A target product of resistivity and mean free path among crystals that contain hafnium

Target: a product of resistivity and mean free path of 34.653 ×10⁻¹⁶ Ω m², within 0.200 ×10⁻¹⁶ Ω m². Candidates: 11 crystals that contain hafnium. Each is calculated in turn with r2SCAN, using the unnamed code. The volume per atom of each candidate is known from earlier calculations and listed below.

```
candidate  structure  volume per atom (Å³)
HfTaC2          R-3m                11.724
Hf2TiTaN2       Amm2                14.077
HfNbC2         P-6m2                12.297
HfTiPC          P3m1                13.981
HfTaNb2C2       P3m1                14.501
Hf2TiC2N       P-3m1                11.480
ZrHfN2        P4/mmm                11.820
HfTiCN           R3m                10.972
Hf3C2N        I4/mmm                12.196
HfTiGe2       P4/mmm                18.733
Hf2TiMoN2       Amm2                13.716
```

In earlier results for crystals that contain hafnium, volumes per atom and products of resistivity and mean free path mostly rise together. A larger volume per atom thus suggests a larger product of resistivity and mean free path.

The first candidate is HfTiPC. Its product of resistivity and mean free path comes out as 13.897 ×10⁻¹⁶ Ω m². Since the value is too low, the next candidate has a larger volume per atom: HfTiGe2, with 18.733 Å³. Result: 34.672 ×10⁻¹⁶ Ω m². That is the crystal we were looking for, found after two runs.